**A target change in volume per atom among lanthanum-doped crystals**

Of 10 lanthanum-doped crystals, one is sought whose change in volume per atom is 3.9 %, within 0.3 %. Runs use SevenNet-0+D3(BJ) in SevenNet, one candidate after another.

Earlier calculations give the distance to the site's neighbours of each candidate, as listed below.

| candidate | crystal structure | defect | mean distance to neighbours (Å) |
|---|---|---|---|
| MgZn3O4 | Cm | La-doped, cell of 32 atoms | 2.26 |
| MgZn2O3 | I-4m2 | La-doped, cell of 30 atoms | 2.29 |
| MgZnO2 | P-4m2 | La-doped, +2% biaxial strain in the (001) plane, cell of 32 atoms | 2.28 |
| HfTiPb2O6 | Pmm2 | La-doped, cell of 40 atoms | 2.38 |
| SrC2 | I4/mmm | La-doped, cell of 24 atoms | 2.84 |
| BaSrNiWO6 | F-43m | La-doped, cell of 40 atoms | 2.76 |
| Hf3N4 | I-43d | La-doped, cell of 28 atoms | 2.47 |
| BaSr7Ti8O24 | Pm-3m | La-doped, cell of 40 atoms | 2.72 |
| Zr2HfTiO8 | P-42m | La-doped, cell of 24 atoms | 2.46 |
| ZrHf3O8 | Amm2 | La-doped, cell of 24 atoms | 2.35 |

In earlier results for lanthanum-doped crystals, the change in volume per atom was mostly smaller where the distance to the site's neighbours was larger. This rule, limited to lanthanum-doped crystals, informs the selection. For La-doped MgZnO2, the first candidate, the change in volume per atom is 4.7 %. Since the value is too high, La-doped ZrHf3O8 is chosen for its larger distance to the site's neighbours of 2.35 Å. Its result is 6.0 %. The result for La-doped ZrHf3O8 moved away from the target, against the rule of thumb. So distance to the site's neighbours is not all that counts. The search continues. Since the value is too high, La-doped Hf3N4 is chosen for its larger distance to the site's neighbours of 2.47 Å. Its result is 4.1 %. Having found the crystal that meets the target, the search stops after three runs.